### Matching a wanted maximum zone-centre phonon frequency without LO shift within crystals that contain magnesium: a computational search

Among 9 crystals that contain magnesium, we look for a maximum zone-centre phonon frequency without LO shift of 237.1 cm⁻¹, allowing 20.0 cm⁻¹. Candidates are calculated one after another with SevenNet-l3i5 in SevenNet.

We start from the volume per atom of the candidates, as found in earlier calculations.

```
candidate    structure  volume per atom (Å³)
Mg3BN3          P4/mmm                  10.9
Mg3S2              R32                  21.8
MgCdF4            Cmmm                  13.7
Mg5Zn2O7          Immm                   9.8
Ba2MgTeO6        Fm-3m                  14.0
MgZn2CdSe4        Amm2                  27.3
Mg3Zn2S5        I4/mmm                  17.5
Mg2SnPF3        P4/mmm                  17.9
Mg3CdCo2Te6         Pm                  30.6
```

Among crystals that contain magnesium, a larger volume per atom has mostly gone with a lower maximum zone-centre phonon frequency without LO shift in earlier results. We use this to pick candidates.

Our first calculation, for MgCdF4, yields 472.2 cm⁻¹.

To bring the value down, the search moves to a larger volume per atom and takes Mg3Zn2S5 (17.5 Å³), which gives 283.8 cm⁻¹.

Drawing a straight line through the latest two results gives a volume per atom of about 18.4 Å³. We calculate Mg2SnPF3 (17.9 Å³) and obtain 493.0 cm⁻¹.

Against expectation, Mg2SnPF3 moved the result away from the target. The volume per atom is clearly only part of the picture, and we continue. To bring the value down, the search moves to a larger volume per atom and takes Mg3S2 (21.8 Å³), which gives 250.3 cm⁻¹.

This crystal is the one we were looking for, and the search ends here after four runs.